For CaS (rock salt), the aim is to locate the pressure at which the lattice parameter a equals 5.6873 Å within 0.0030 Å. The runs below were done with r2SCAN in VASP. For this question the available runs cover 0, 0.5, 1, 1.5 and 2 GPa only.

A first calculation at 0 GPa returns 5.7041 Å. So far the result is too high. It is known that pressure usually shortens the lattice parameters, so 0.5 GPa is the natural next step, and it gives 5.6889 Å. The result lies within the allowed deviation from the target, so the search ends after two runs.